The question addressed here is which of 10 crystals that contain antimony reaches a mean nearest-neighbour distance of 2.47 Å, allowing a deviation of 0.02 Å. Candidates were calculated singly with PET-MAD-S 1.6 in UPET.

The known mean atomic masses of the candidates are as follows.

| candidate | mean atomic mass (u) |
|---|---|
| InTlSb4 (P6/mmm) | 134.37 |
| In2SbN (P4/mmm) | 91.35 |
| Al6SbP5 (Pmm2) | 36.54 |
| ZnSiSb2 (I-42d) | 84.25 |
| Ga2SbN (R3m) | 68.80 |
| Sn2Sb2Te3S2 (Cm) | 103.10 |
| GaIn5Sb6 (P3m1) | 114.53 |
| Al2In4Sb3As3 (Cm) | 91.94 |
| CuPd2Sb (P-6m2) | 99.54 |
| AgSbS2 (Pnma) | 73.44 |

For crystals that contain antimony, earlier results indicate that the mean nearest-neighbour distance is mostly larger where the mean atomic mass is higher. The choice of candidates follows this tendency.

1. The search begins with InTlSb4, which gives 3.10 Å.
2. The value lies above the target. Ga2SbN, whose mean atomic mass is lower at 68.80 u, is therefore calculated next and gives 2.15 Å.
3. The last two results define a straight line. It reaches the target at a mean atomic mass of about 90.89 u. Among those left, In2SbN is closest, at 91.35 u, and gives 2.74 Å.
4. Linear estimate from the last two points: target at a mean atomic mass of about 81.03 u. Closest remaining candidate: ZnSiSb2, at 84.25 u. Result: 2.60 Å.
5. Linear estimate from the last two results: a mean atomic mass of about 77.66 u. The closest remaining candidate is AgSbS2, at 73.44 u. It gives 2.50 Å.

The search ends here without a match. Going by the results so far and the rule that guided the search, the wanted crystal should have a mean atomic mass between 68.80 u and 73.44 u, but none of the untried candidates falls in that range. The closest result was that of AgSbS2, at 2.50 Å.